We sought, among 12 films with (010) faces, a crystal with a work function of 5.46 eV to within 0.08 eV. Candidates were calculated one after another with revPBE using SIESTA 5.4.2.

Values of the mean nearest-neighbour distance from earlier calculations are collected for all candidates in the following table.

```json
[
  {"candidate": "Cu2AgSn(010)", "crystal structure": "P2_1/m", "film": "8.9 Å", "mean nearest-neighbour distance (Å)": 2.71},
  {"candidate": "TiMo(010)", "crystal structure": "Cmmm", "film": "9.2 Å", "mean nearest-neighbour distance (Å)": 2.70},
  {"candidate": "Ti3Sn3S2O10(010)", "crystal structure": "–", "film": "10 Å, S at the surface", "mean nearest-neighbour distance (Å)": 2.06},
  {"candidate": "NbWMo(010)", "crystal structure": "–", "film": "9 Å, Mo at the surface", "mean nearest-neighbour distance (Å)": 2.74},
  {"candidate": "TcO2(010)", "crystal structure": "P2_1/c", "film": "9.5 Å", "mean nearest-neighbour distance (Å)": 1.95},
  {"candidate": "TiSi(010)", "crystal structure": "Cmmm", "film": "8.3 Å", "mean nearest-neighbour distance (Å)": 2.65},
  {"candidate": "Y2AlSi2Sn(010)", "crystal structure": "C2/m", "film": "6.2 Å", "mean nearest-neighbour distance (Å)": 2.77},
  {"candidate": "TaNb2W2Mo(010)", "crystal structure": "–", "film": "9 Å, Ta at the surface", "mean nearest-neighbour distance (Å)": 2.74},
  {"candidate": "Nb2W2MoSi(010)", "crystal structure": "–", "film": "9 Å, Si at the surface", "mean nearest-neighbour distance (Å)": 2.70},
  {"candidate": "Ti3Sn3Se2O10(010)", "crystal structure": "–", "film": "10 Å, Se at the surface", "mean nearest-neighbour distance (Å)": 2.07},
  {"candidate": "TiVSi4(010)", "crystal structure": "Amm2", "film": "6.9 Å", "mean nearest-neighbour distance (Å)": 2.47},
  {"candidate": "Nb2CoW2Mo(010)", "crystal structure": "–", "film": "9 Å, Co at the surface", "mean nearest-neighbour distance (Å)": 2.67}
]
```

Among films with (010) faces, a larger mean nearest-neighbour distance has mostly been found together with a smaller work function in earlier results, and the selection of candidates was guided accordingly.

We began with TiSi(010), for which the work function is 3.18 eV. As the result falls short of the target, we turned to a crystal with a smaller mean nearest-neighbour distance, namely TcO2(010) (1.95 Å), which yields 5.47 eV. This crystal thus satisfies the target of 5.46 eV within the tolerance and is the one sought.